This search seeks the share of Sn replaced by C at which the volume per atom of Si2Sn (I4_1/amd) equals 13.216 Å³ within 0.600 Å³, computed with PET-OMat-S in UPET. The accessible settings are restricted to 0, 25, 50, 75 and 100 %.

The first run, at 25 %, gives 21.369 Å³.

This is too high, and one run does not show the direction, so a second run follows at 0 %. It gives 25.079 Å³.

Linear estimation puts the target at about 80 %. The nearest setting available is 75 %, giving 15.788 Å³.

From a straight line through the last two points, the target lies near 96 %. The run at 100 %, closest to it, yields 13.231 Å³.

The result lies within tolerance, so the search stops after four runs.

The table below lists every run in chronological order.

```
share replaced (%)  volume per atom (Å³)
25                                21.369
0                                 25.079
75                                15.788
100                               13.231
```